Search over biaxial strain in the (111) plane for a chosen strain normal to the plane of ErSb (rock salt)

At which biaxial strain in the (111) plane does the strain normal to the plane of ErSb (rock salt) reach 1.34 %, within 0.20 %? I answer this with SevenNet-l3i5 calculations in SevenNet. Calculations can be run at -2, -1, +1 and +2 %, but not at values in between or beyond these.

The first run, at +2 %, gives -2.45 %. At this point the result was too low. It is known that a crystal that is stretched in a plane usually gets thinner across it, so the next run used +1 % and gave -1.24 %.

The straight line through the last two results crosses the target at about -1.1 %. At the nearest setting, -1 %, I get 1.25 %. This result is close enough to the target of 1.34 %, and I end the search after three runs.